Selection of a crystal by Young's modulus from crystals of three elements

Calculations with LDA in SIESTA are made for one candidate at a time, to find which of 12 crystals of three elements has a Young's modulus of 247.2 GPa within 8.0 GPa.

Earlier calculations give the following values of the volume per atom for the candidates.

| candidate | structure | volume per atom (Å³) |
|---|---|---|
| CsNa2Bi | Heusler | 31.716 |
| GaAlSb2 | P-4m2 | 28.476 |
| Pt2NCl | P-4m2 | 14.655 |
| CdSiN2 | R3m | 11.877 |
| Al2NiCu | P4/mmm | 11.890 |
| TaMoS4 | Pmmn | 17.459 |
| BaTiO3 | cubic perovskite | 12.279 |
| Zn3TeS2 | P3m1 | 21.142 |
| SrNbO3 | cubic perovskite | 12.731 |
| AlIn2As3 | P-3m1 | 20.971 |
| In3As2P | I-4m2 | 26.904 |
| TaSnSe4 | P2/m | 23.881 |

For crystals of three elements, a larger volume per atom has mostly been found together with a lower Young's modulus. The next candidate is chosen on this basis. A Young's modulus of 28.3 GPa is obtained for the first candidate, CsNa2Bi. The result falls short of the target, and a candidate with a smaller volume per atom is therefore chosen, namely SrNbO3 (12.731 Å³). It yields 250.1 GPa. The target value of 247.2 GPa is reached with this crystal, after two runs in total.